Biaxial strain in the (001) plane required for a target volume per atom in MnZn (CsCl type)

MnZn (CsCl type): the biaxial strain in the (001) plane is sought at which the volume per atom equals 13.661 Å³ within 0.020 Å³. Runs use PET-OMat-S in UPET. Runs are available only at -3.6, -2.4, -1.2 and 0 %.

The first run, at 0 %, gives 13.610 Å³. The first run used the setting at one end of the range, and its value came out too low. That leaves only the settings on one side, so -1.2 % is tried next. It gives 13.630 Å³. From a straight line through the two latest results, the target is expected near -3.1 %. At -3.6 %, the nearest setting available, the result is 13.835 Å³. Since the target falls between the results at -3.6 % and -1.2 %, the next run is at -2.4 %. It gives 13.718 Å³. No setting meets the tolerance. The target 13.661 Å³ lies between the results of the neighbouring settings -2.4 % and -1.2 %, but neither is close enough. The closest is -1.2 %, at 13.630 Å³. Linear interpolation between the two reaches the target at about -1.6 %.